Which biaxial strain in its plane gives W3Se2S4 (single layer) a minimum direct gap of 1.499 eV, within 0.030 eV? Runs with PBEsol in VASP settle it. Runs are possible only at the following settings: 0, +1.5, +3 and +4.5 %.

A run at 0 % yields 1.873 eV.

Starting at the extreme setting left a value that is too high. Every remaining setting lies on one side. The next run uses +3 % and gives 1.486 eV. Close enough to the target. Search finished after two runs.